**How to pick, from gallium-doped crystals, a crystal with a given change in volume per atom**

Our question is which of 11 gallium-doped crystals has a change in volume per atom of 0.383 %, allowing a tolerance of 0.090 %. We calculate the change in volume per atom with HSE06 in the unnamed code, one candidate after another. Before we start, it helps to look at what earlier calculations tell us. The following table gives the distance to the site's neighbours for each candidate.

```
candidate,crystal structure,defect,mean distance to neighbours (Å)
TaSn2,I4/mcm,"Ga-doped, cell of 24 atoms",3.35
Al5Mo,R-3c,"Ga-doped, cell of 48 atoms",2.79
Cu2ZnSnSe4,I-42m,"Ga-doped, cell of 40 atoms",2.44
SrCuO2,P4/mmm,"Ga-doped, cell of 32 atoms",1.91
TiTaAl2,P4/mmm,"Ga-doped, cell of 32 atoms",2.84
ZrSiO4,I4_1/amd,"Ga-doped, cell of 36 atoms",1.79
CdAg2GeTe4,I-42m,"Ga-doped, cell of 32 atoms",2.63
MnAl12,Im-3,"Ga-doped, cell of 26 atoms",2.78
Hf3Si2,P4/mbm,"Ga-doped, cell of 30 atoms",2.77
SrB2C2,I4/mcm,"Ga-doped, cell of 40 atoms",1.84
Mo5Si3,I4/mcm,"Ga-doped, cell of 32 atoms",2.59
```

To choose among the candidates, we rely on earlier results for gallium-doped crystals. In those, a larger distance to the site's neighbours has mostly been accompanied by a smaller change in volume per atom.

To get started, we calculate Ga-doped SrCuO2 and obtain 0.933 %. To bring the value down toward the target, we pick a crystal with a larger distance to the site's neighbours, namely Ga-doped Cu2ZnSnSe4 with 2.44 Å. It yields 2.145 %. The result for Ga-doped Cu2ZnSnSe4 has moved away from the target, against our rule of thumb, which shows that the distance to the site's neighbours is not all that matters. We continue the search from here. Since the result is too high, the next candidate should have a larger distance to the site's neighbours. Ga-doped TaSn2, at 3.35 Å, gives 0.346 %. This crystal therefore meets the target of 0.383 % within the tolerance, and the search stops after three runs.